Calculations with PBE0@PBE in GPAW are run on 8 films with (010) faces that contain arsenic, one after the other, until one has an electron affinity of 3.37 eV within 0.05 eV. Before these calculations, all structures had been relaxed with PBE. The following table gives the band gap of every candidate. The values come from earlier calculations.

```
candidate,crystal structure,film,band gap (eV)
Al2AsP(010),Cm,6.0 Å,1.65
Al2GaAsP2(010),Imm2,3.9 Å,3.32
AlGa2As3(010),Imm2,12.2 Å,2.28
Ga5AsP4(010),Cm,5.9 Å,1.76
BaGa2As2(010),P2_1/c,5.1 Å,1.93
AlIn2As2P(010),Cm,6.3 Å,1.89
AlGaInAs3(010),Imm2,4.2 Å,2.73
Ga3SbAsP(010),Cm,4.1 Å,2.85
```

Earlier data on films with (010) faces that contain arsenic show a trend. A larger band gap mostly comes with a smaller electron affinity.

AlIn2As2P(010) is calculated first. The electron affinity is 4.07 eV. The value is above the target, so we pick a larger band gap. AlGa2As3(010) has 2.28 eV and gives 3.55 eV. This is too high. A crystal with a larger band gap is next: Ga3SbAsP(010), with 2.85 eV. It gives 3.09 eV. To bring the value up, a crystal with a smaller band gap is chosen. This is AlGaInAs3(010) (2.73 eV), which gives 3.26 eV. Result: none found. The search rule and the data collected place the band gap of the wanted crystal between 2.28 eV and 2.73 eV. Every candidate not yet tried lies outside this range. The closest value was AlGaInAs3(010)'s, at 3.26 eV.